### Progress report: searching crystals of two elements for a chosen density

The question is which of 10 crystals of two elements has a density of 4.1 g/cm³, within 0.3 g/cm³. We calculate the density with PBEsol in VASP 6.6.1, one candidate at a time. The mean atomic mass is already known for each candidate and is listed in the table below.

```
candidate             mean atomic mass (u)
TiCo (WC type)                       53.40
Cu5Sn (C2)                           72.74
Ag5Pt (P-3m1)                       122.41
Re3Mo (P-6m2)                       163.65
TmAl2 (cubic Laves)                  74.30
SrSi (Cmcm)                          57.85
SiSe2 (P3_221)                       62.01
Fe2Co (R32)                          56.87
Be2Ge (antifluorite)                 30.22
LaCu (Pnma)                         101.23
```

For crystals of two elements, previous results suggest that the mean atomic mass and the density tend to rise together: a higher mean atomic mass mostly means a higher density. The search makes use of this.

Our first calculation was for Ag5Pt. Its density is 12.5 g/cm³. That is too high, so the next candidate should have a lower mean atomic mass. We chose TiCo, whose mean atomic mass is 53.40 u, and it gives 6.9 g/cm³. Too high. We therefore moved to a lower mean atomic mass and took Be2Ge, with 30.22 u. It yields 4.0 g/cm³. The result lies close enough to 4.1 g/cm³, which makes this crystal the one we wanted. The search ended after three runs.